# Finding the biaxial strain in the (001) plane that gives Mg2SiSnN4 (C2) the wanted minimum direct gap

The question addressed here is at which biaxial strain in the (001) plane the minimum direct gap of Mg2SiSnN4 (C2) reaches 2.810 eV, within 0.020 eV, and calculations with VASP 6.6.1 at the r2SCAN level are used to answer it. Only the settings 0, +1.2, +2.4 and +3.6 % are accessible to the calculations, which restricts the comparison to these points.

The first run, at +1.2 %, gives 2.683 eV. Being too low, the value calls for a second run to find the direction, and at +3.6 % this yields 2.370 eV.

The last two results, joined by a straight line, point to a setting of about +0.2 %. The nearest one, 0 %, gives 2.814 eV. This value is within the tolerance of the target, so no further runs were needed, and the search was complete after three runs.